I looked for the pressure that brings the lattice parameter a of SnPbBi2 (R3m) to 4.1707 Å, within 0.0200 Å, using LDA in VASP 6.6.1. Keep in mind that runs are only possible at 0, 2, 4 and 6 GPa, so the answer has to be one of those settings.

The first setting tried is 6 GPa, which gives 4.0108 Å. The current value is too low, and pressure usually shortens the lattice parameters. That makes 4 GPa the sensible next step. It gave 4.1326 Å.

The value moved towards the target without reaching it, so 2 GPa, further along, is next. It comes out at 4.2141 Å. That's where the search stops, with no setting inside the tolerance. The target, 4.1707 Å, lies between what 2 GPa and 4 GPa give, and those two are neighbours. 4 GPa is the closer of the pair at 4.1326 Å, and linear interpolation puts the crossing near 3.1 GPa.